Our question concerns Ca4LiB3N6 (Im-3m): which share of Ca replaced by Mg yields a maximum zone-centre vibration frequency of 1848.04 cm⁻¹ within 7.00 cm⁻¹? We proceed by running r2SCAN calculations in the unnamed code. Since calculations could be done at 0, 25, 50, 75 and 100 % only, the question must be answered among these values.

The search opens with a run at 25 %, which gives 1791.03 cm⁻¹.

Too low so far. Since one run alone does not show which way to go, a second one follows at 75 %, yielding 1851.34 cm⁻¹.

This is within the tolerance, so the search ends here.

If we interpolate between the runs, we find that precisely 1848.04 cm⁻¹ corresponds to about 72.3 %.